At what biaxial strain in the (100) plane is the density of Ta5NbPtIr (Pmm2) equal to 16.34 g/cm³, within 0.04 g/cm³? We answer with PBE runs in VASP. We may compute the crystal at -1, 0, +1 and +2 % and at no other setting.

A first run at 0 % yields 16.58 g/cm³. So far the result is too high, and stretching a crystal usually lowers its density. This points to +1 %, which gives 16.34 g/cm³. The result meets the target 16.34 g/cm³ within the tolerance, so no further run is needed.